Screening crystals that contain magnesium for a target formation energy

Which of 12 crystals that contain magnesium has a formation energy of -1.120 eV/atom, within 0.070 eV/atom? The formation energy is calculated for one candidate at a time with SevenNet-0 in SevenNet. Earlier calculations provide the volume per atom for all candidates, shown in the table.

| candidate | structure | volume per atom (Å³) |
|---|---|---|
| Ba3SrMg2P3Cl3 | Cm | 31.8 |
| LiMgBi | half-Heusler | 24.1 |
| MgTiB2O6 | R-3 | 9.4 |
| MgSn2O5 | Cmcm | 13.5 |
| CaMgCdO3 | C2/m | 14.7 |
| MgZnCd2O4 | Pm | 14.4 |
| Mg5Cu2O7 | I4/mmm | 9.6 |
| Na2MgC2O6 | R-3 | 10.9 |
| Rb3NaMg4F12 | Im-3m | 13.7 |
| Mg2HfTiO6 | I4mm | 13.6 |
| Sr2MgPdO4 | P4/mmm | 18.2 |
| Mg4Ta2O9 | P-3c1 | 11.1 |

The choice is guided by a trend seen in earlier results for crystals that contain magnesium: those with a larger volume per atom mostly show a higher formation energy.

For the first candidate, Mg4Ta2O9, the result is -2.873 eV/atom. The value falls short of the target. Next is LiMgBi, which has a larger volume per atom (24.1 Å³), and it gives -0.237 eV/atom. A linear estimate places the target at a volume per atom of about 19.7 Å³. The nearest candidate still available is Sr2MgPdO4, with 18.2 Å³, and its result is -1.747 eV/atom. The search ended without a match. Judging by the results so far and the rule that guided the search, the wanted crystal should have a volume per atom between 18.2 Å³ and 24.1 Å³, but none of the untried candidates falls in that range. The closest result was that of Sr2MgPdO4, at -1.747 eV/atom.